Crystals that contain oxygen: locating a target density

Which of 13 crystals that contain oxygen has a density of 3.575 g/cm³, within 0.100 g/cm³? Candidates are calculated one after another with SCAN in VASP. The mean atomic mass of each candidate is already known:

```
candidate           structure  mean atomic mass (u)
ScNbO4                  P-4m2                    34
AlHO2                  Pmn2_1                    15
ZnSnO3                   C2/m                    46
Sr2ZrSnO6               Fm-3m                    48
Y2AlInO6                   R3                    42
BaTiO3                   Amm2                    47
SiO2                   P3_221                    20
LaYO3                    P3m1                    55
LiInO2               I4_1/amd                    38
BaRuO3       cubic perovskite                    57
Mg2BiSb3O12              Cmm2                    45
KNbO3                     R3m                    36
LaAlO3                   R-3c                    43
```

In earlier results for crystals that contain oxygen, crystals whose mean atomic mass is higher mostly had a higher density. The search follows this rule within the family.

1. Starting with LiInO2 gives 5.895 g/cm³.
2. Too high a value calls for a lower mean atomic mass. The candidate AlHO2, with 15 u, is calculated next and gives 3.575 g/cm³.

The search ends here, since this crystal meets the target of 3.575 g/cm³.